The question here is which of 11 crystals that contain tellurium has a maximum zone-centre phonon frequency without LO shift of 936.66 cm⁻¹, to within 6.00 cm⁻¹. We calculate the maximum zone-centre phonon frequency without LO shift for one candidate at a time with PET-MAD-S 1.6 in UPET 0.3.1. The table below lists the mean nearest-neighbour distance for each candidate, taken from earlier calculations.

| candidate | mean nearest-neighbour distance (Å) |
|---|---|
| K6HgTe4 (P6_3mc) | 3.22 |
| Zn4PtTe4Se (P4mm) | 2.63 |
| AlAuTe2 (R-3m) | 2.88 |
| Sn4PbTe3S2 (I4mm) | 2.90 |
| MoTe2O9 (Cmmm) | 1.90 |
| ZnPb2Te3 (I-4m2) | 2.91 |
| Hg6Te5S (P-4m2) | 2.79 |
| LiIn3Sb2Te2 (P-4m2) | 2.79 |
| Hg3Te2Se (Imm2) | 2.74 |
| Zn5TeS4 (R-3m) | 2.54 |
| In4Te2SeS (I-4m2) | 2.86 |

For crystals that contain tellurium, previous results suggest that the maximum zone-centre phonon frequency without LO shift is usually lower when the mean nearest-neighbour distance is larger. This steers the search. A first calculation, for Hg3Te2Se, yields a maximum zone-centre phonon frequency without LO shift of 159.83 cm⁻¹. This is below the target, so we move to a crystal with a smaller mean nearest-neighbour distance, namely Zn5TeS4 (2.54 Å), which gives 294.55 cm⁻¹. The result is too low. Choosing a smaller mean nearest-neighbour distance, we take MoTe2O9, whose mean nearest-neighbour distance is 1.90 Å, and get 935.99 cm⁻¹. That matches the target of 936.66 cm⁻¹, and the search stops after three runs.